**Target ionisation energy among films that contain nitrogen**

Here I try to find, out of 10 films that contain nitrogen, one whose ionisation energy is 5.782 eV within 0.100 eV. Each candidate is calculated separately with RPBE in SIESTA. The calculations start from structures previously relaxed with PBEsol.

I list below the band gap of each candidate, as known from earlier calculations.

```
candidate        crystal structure    film  band gap (eV)
Y2AlInN4(11-20)               P3m1   3.6 Å          1.772
Si3N4(0001)                 P6_3/m   7.3 Å          1.831
YSc2InN4(100)               I4/mmm   7.0 Å          1.066
YScN2(010)                    C2/m   5.0 Å          0.240
GeSn2N4(010)                P2_1/m   6.6 Å          0.462
GaInN2(11-20)                 P3m1   5.0 Å          0.739
Al2GaN3(100)                Cmc2_1  14.1 Å          2.953
ScN(110)                 rock salt   9.5 Å          0.426
Sn3N4(0001)                 P6_3/m   3.4 Å          1.412
ScInN2(010)                 Pna2_1  10.6 Å          1.838
```

For films that contain nitrogen, a larger band gap has mostly gone with a higher ionisation energy in earlier results, and this guided my choice. ScInN2(010) comes first, and its ionisation energy is 4.130 eV. That is too low, so I take a crystal with a larger band gap next: Al2GaN3(100), with 2.953 eV. It gives 5.718 eV. This crystal meets the target of 5.782 eV, which ends the search.